The task for SiSn (zinc blende) is to find the thickness of a hydrogen-capped film with (110) faces that brings its ionisation energy to 4.731 eV, within 0.020 eV, using PBEsol calculations in GPAW 26.7.0. The geometries used here come from an earlier relaxation with PBE. We can run at 4.3, 6.4, 8.6 and 10.7 Å, with nothing in between.

At 10.7 Å, the first calculation returns 4.526 eV. With the starting run at the edge of the range and its value too low, all remaining candidates lie on one side. Result for 8.6 Å: 4.593 eV.

The value moved toward the target without reaching it. A run further along, at 6.4 Å, returns 4.719 eV. This meets the tolerance. Search finished.

All runs described above are listed below in the order they were made.

\begin{tabular}{lr}
\hline
thickness (Å) & ionisation energy (eV) \\
\hline
10.7 & 4.526 \\
8.6 & 4.593 \\
6.4 & 4.719 \\
\hline
\end{tabular}